# Setting the mean nearest-neighbour distance of LiCl (rock salt) by pressure

This search determines the pressure that brings the mean nearest-neighbour distance of LiCl (rock salt) to 2.4497 Å (tolerance 0.0060 Å). Each run is a PBEsol calculation in GPAW. Runs are available only at 0, 2, 4 and 6 GPa.

At 0 GPa, the starting point, the result is 2.5364 Å.

The current value is too high, and pressure usually brings the atoms closer together. This points to 4 GPa as the next setting. It gives 2.4621 Å.

The change was in the right direction but too small. Going further, to 6 GPa, gives 2.4337 Å.

Neither 4 GPa nor 6 GPa gives a result within the tolerance, although the target of 2.4497 Å falls between them. These are neighbouring settings, so no other choice remains. The closest result is 2.4621 Å, for 4 GPa, and a straight line between the two points reaches the target at about 4.9 GPa.

The table below lists all runs described above in the order in which they were made.

```
pressure (GPa)  mean nearest-neighbour distance (Å)
0                                            2.5364
4                                            2.4621
6                                            2.4337
```